Finding among crystals of space group R-3 that contain oxygen a crystal with a given linear thermal expansion coefficient at 300 K

To find which of 10 crystals of space group R-3 that contain oxygen reaches a linear thermal expansion coefficient at 300 K of 6.4 ×10⁻⁶/K within 0.4 ×10⁻⁶/K, the candidates are calculated in turn with PET-OMAD-S in UPET 0.3.1.

The following table gives the shear modulus of the candidates, as obtained in earlier calculations.

| candidate | shear modulus (GPa) |
|---|---|
| NaLiN2O6 | 18.0 |
| CaMgGe2O6 | 65.6 |
| CdSnO3 | 41.2 |
| CaSnB2O6 | 60.1 |
| ZrCdO3 | 44.5 |
| KSbO3 | 32.2 |
| NaNbO3 | 38.3 |
| ZnGeO3 | 53.4 |
| NaSbO3 | 35.2 |
| CaMgSi2O6 | 88.4 |

In earlier results for crystals of space group R-3 that contain oxygen, the linear thermal expansion coefficient at 300 K mostly falls as the shear modulus rises, so that a higher shear modulus goes with a smaller linear thermal expansion coefficient at 300 K. The candidates are chosen accordingly.

For the first candidate, ZrCdO3, the calculation gives 8.4 ×10⁻⁶/K. The result is above the target. The search therefore moves to a crystal with a higher shear modulus, ZnGeO3 (53.4 GPa), which gives 7.2 ×10⁻⁶/K. From the last two points, a straight line predicts a shear modulus of roughly 59.3 GPa. The nearest remaining crystal is CaSnB2O6, with 60.1 GPa. It yields 6.3 ×10⁻⁶/K. With this result inside the tolerance, the crystal is identified, and the workflow stops after three runs.